Finding the biaxial strain in the (110) plane at which AlP (zinc blende) reaches a given in-plane stress

For AlP (zinc blende), the biaxial strain in the (110) plane is sought at which the in-plane stress comes to 1.932 GPa within 0.200 GPa. The runs use r2SCANh in VASP 6.6.1. Calculations are available only at the following settings: -1, -0.5, +0.5 and +1 %.

A first run is made at -1 %. It gives -1.963 GPa.

The value so far is too low. Since more stretching needs more tensile stress, the next run uses -0.5 %, which gives -0.976 GPa.

A linear estimate from the last two runs points to about +0.97 %. The closest setting available is +1 %, which gives 1.911 GPa.

The target of 1.932 GPa is thus met within the tolerance, and the search stops here.